Matching a chosen longitudinal speed of sound within crystals of space group R3m that contain oxygen

The search covers 15 crystals of space group R3m that contain oxygen, looking for a longitudinal speed of sound of 7.30 km/s give or take 0.20 km/s. Each candidate is calculated in turn, with PBE in VASP 6.6.1.

The table lists the mean atomic mass of each candidate, which is already known.

| candidate | mean atomic mass (u) |
|---|---|
| CsRbCl2O6 | 38.5 |
| CuSbSO | 58.3 |
| MgScGaO4 | 29.0 |
| BaSrSO | 68.3 |
| LaScSb2O6 | 52.3 |
| Cu3AgSO | 57.8 |
| Mg2ZnCdO4 | 36.3 |
| Zn3Ga2O6 | 39.2 |
| SrTiO3 | 36.7 |
| BaCeO2F2 | 57.9 |
| TiGe2SnO6 | 40.8 |
| AlInO3 | 38.0 |
| BaTiO3 | 46.6 |
| ScInCdO4 | 48.0 |
| MgGa2O4 | 32.5 |

Earlier results for crystals of space group R3m that contain oxygen show that those with a higher mean atomic mass mostly have a lower longitudinal speed of sound. This guides the choice here, though the rule is drawn from crystals of space group R3m that contain oxygen only.

1. For MgScGaO4, the first candidate, the longitudinal speed of sound is 7.70 km/s.
2. Since the value is too high, MgGa2O4 is chosen for its higher mean atomic mass of 32.5 u. Its result is 7.26 km/s.

This crystal is the one sought. The search is complete after two runs.